# How a crystal with a target minimum direct gap is picked out from crystals that contain nitrogen

The question is which of 10 crystals that contain nitrogen has a minimum direct gap of 0.96 eV, within 0.08 eV. It is answered by calculating the minimum direct gap of the candidates one by one, with PBE in Quantum ESPRESSO. The crystal structures used here had been relaxed beforehand with a different method, PBEsol.

The table below gives the known mean atomic mass of all candidates.

| candidate | mean atomic mass (u) |
|---|---|
| GaIn2BN4 (P3m1) | 45.78 |
| Sc4N3F3 (C2) | 27.88 |
| Sc2InN3 (P4/mmm) | 41.13 |
| YAl2InN4 (P4/mmm) | 39.21 |
| ScGa2N3 (Cm) | 37.74 |
| YSc2Al3N6 (C2) | 28.65 |
| Ga2In3N5 (C2/m) | 55.39 |
| ScAl3In2N6 (P31m) | 36.63 |
| Y5InN6 (P2/m) | 53.62 |
| Al2GaInN4 (P4/mmm) | 36.82 |

Among crystals that contain nitrogen, a higher mean atomic mass has mostly been found together with a smaller minimum direct gap in earlier results. The search is guided by this rule. The calculation is first made for GaIn2BN4, giving 0.47 eV. A lower mean atomic mass should bring the value up, so Sc2InN3 is chosen, with 41.13 u. Its result is 0.36 eV. For Sc2InN3, the result moved away from the target rather than towards it. It can be seen that mean atomic mass is not the only thing that matters. The search is therefore carried on. A lower mean atomic mass should bring the value up, so ScAl3In2N6 is chosen, with 36.63 u. Its result is 2.36 eV. From the last two results, a straight line suggests a mean atomic mass of about 39.78 u. The candidate closest to this is YAl2InN4, with 39.21 u, and a value of 0.92 eV is found. This crystal is therefore the one that was looked for, and the search is complete.